# Tuning the in-plane stress of TaNbAl2O8 (Cm) by biaxial strain in the (010) plane

Looking for the biaxial strain in the (010) plane that gives TaNbAl2O8 (Cm) an in-plane stress of -3.27 GPa (within 0.70 GPa). Using PBE in VASP. Settings are limited to -2, -1, +1 and +2 %. Other values cannot be run.

Initial setting +1 %. Got 3.35 GPa. The result is too high. From physics, more stretching needs more tensile stress. So the search goes to -1 %. It gives -3.71 GPa. That is within the tolerance. We stop here.